We searched 13 crystals that contain germanium for a bulk modulus of 74.13 GPa (tolerance 6.00 GPa), calculating one candidate after another with PBE in the unnamed plane-wave code. For each candidate, the volume per atom from earlier calculations is as follows:

```
candidate,structure,volume per atom (Å³)
SiGe11,P3m1,23.521
Si2Ge2Sn,R3m,24.741
ZnGe2O5,Cmcm,11.163
Ge11C,P3m1,21.897
ZrHfGe2O8,I-4,10.699
GeSnO4,Cmmm,11.134
Si3Ge2C,P3m1,17.881
SiGe3O8,P2/m,9.307
Si4Ge5Pb,I-4m2,23.870
TiGe,P6_3/mmc,21.701
Ge3P4,Fd-3m,19.834
Ge4Se3S,Pm-3m,22.085
Ge3C5,P-43m,10.370
```

Earlier results for crystals that contain germanium suggest that the bulk modulus is mostly lower where the volume per atom is larger, and the search uses this as a guide.

For ZnGe2O5, the first candidate, the bulk modulus is 166.17 GPa.

The value is too high, so the next candidate, Ge3P4, has a larger volume per atom (19.834 Å³). It yields 74.21 GPa.

This is the crystal sought, so the search ends here.